The biaxial strain in the (001) plane is varied until the maximum atomic spin moment of FeNiN (P4/mmm) lies within 0.01 μB of 2.35 μB. The maximum atomic spin moment is obtained with PBE in FLEUR MaX-R8.1. Only the settings 0, +0.5, +1 and +1.5 % are available for calculation.

At 0 %, the first run yields 2.27 μB.

At the starting setting, which lies at one end of the range, the value came out too low. All remaining candidates lie on one side of this setting. Of these, +0.5 % was run next. Its result is 2.30 μB.

The last two runs, joined by a straight line, point to about +1.33 %. The closest available setting, +1.5 %, gives 2.35 μB.

This is within the tolerance. The search is complete.